At which biaxial strain in the (001) plane does the volume per atom of FeCo3 (Cmmm) reach 11.571 Å³, within 0.030 Å³? MACE-MPA-0 calculations in MACE answer this. No setting other than -2.4, -1.2, 0, +1.2 and +2.4 % can be run.

At -1.2 %, the first run yields 11.057 Å³. So far the result is too low. Because stretching a crystal usually gives it more volume, the search moves to 0 %. The result there is 11.222 Å³.

By a linear estimate the target lies at about +2.5 %. The run at +2.4 %, the nearest setting, gives 11.584 Å³. This is within the tolerance, so the search ends.